This brief seeks the thickness of a film with (111) faces that brings the band gap of SrH2 (fluorite) to 1.44 eV within 0.04 eV, using PBE in Quantum ESPRESSO 7.5. Calculations are restricted to 6.8, 10.2, 13.5 and 16.9 Å, with no values in between.

A first run at 16.9 Å yields 1.29 eV. The first run used a setting at one end of the available range, and its value was too low. Only settings on one side therefore remain, and the next is 13.5 Å, which gives 1.44 eV. That meets the target of 1.44 eV within the tolerance, and the search stops after two runs.